Locating a wanted formation energy among crystals of three elements

The aim is to identify, among 13 crystals of three elements, one with a formation energy of -2.188 eV/atom within 0.090 eV/atom, and to this end the candidates are calculated one at a time with PBEsol in VASP.

The mean atomic mass of each candidate is already known and is listed in the table below.

| candidate | mean atomic mass (u) |
|---|---|
| MnTlF3 (cubic perovskite) | 63.26 |
| KVTe2 (R3m) | 86.31 |
| Fe6CoNi (P4/mmm) | 56.59 |
| HfNb3Si4 (Pmmm) | 71.19 |
| KLuF4 (R-3m) | 48.34 |
| In3Au2Sb (R3m) | 143.36 |
| GdAl3Cu (I4mm) | 60.35 |
| TiAg4S4 (I-42m) | 67.51 |
| MgIn2As (Cm) | 82.22 |
| AlGaO3 (Pmn2_1) | 28.94 |
| Rb2ClF (P4/mmm) | 56.35 |
| MnNi2O4 (spinel) | 33.76 |
| LaYSi (I4/mmm) | 85.30 |

Previous results for crystals of three elements suggest a common trend: where the mean atomic mass is higher, the formation energy is mostly higher as well, and the search draws on this.

The first crystal calculated is KVTe2, which gives -0.541 eV/atom. The result lies above the target, so the next candidate should have a lower mean atomic mass. This is KLuF4, whose mean atomic mass is 48.34 u, and it yields -3.758 eV/atom. A linear estimate based on the last two results suggests a mean atomic mass of about 66.87 u. Of the remaining crystals, TiAg4S4 (67.51 u) lies nearest to this, and its result is -0.478 eV/atom. A straight line through the last two results puts the target at a mean atomic mass of about 57.52 u. Among the remaining candidates, Fe6CoNi comes nearest, with 56.59 u, and it gives 0.014 eV/atom. Contrary to what the rule of thumb suggests, the value for Fe6CoNi lies further from the target, and the mean atomic mass clearly does not account for everything. The search proceeds nonetheless. With the value too high, the next choice is Rb2ClF, which has a lower mean atomic mass of 56.35 u and gives -2.233 eV/atom. It follows that this is the crystal being looked for, found after five runs.